For HfNbCN (R3m), which thickness of a film with (11-20) faces brings the work function to 3.640 eV, within 0.020 eV? We calculate it with LDA, using Quantum ESPRESSO 7.5. The available runs are at 4.7, 6.3, 7.9 and 9.4 Å only.

We start at 4.7 Å and get 4.018 eV. The first run used an end of the available range and gave a value above the target. Only settings on one side remain, so 6.3 Å is run next. It gives 3.908 eV.

Right direction, too short a step. At 9.4 Å, further on, we get 3.649 eV. That is within the tolerance, so the search stops here.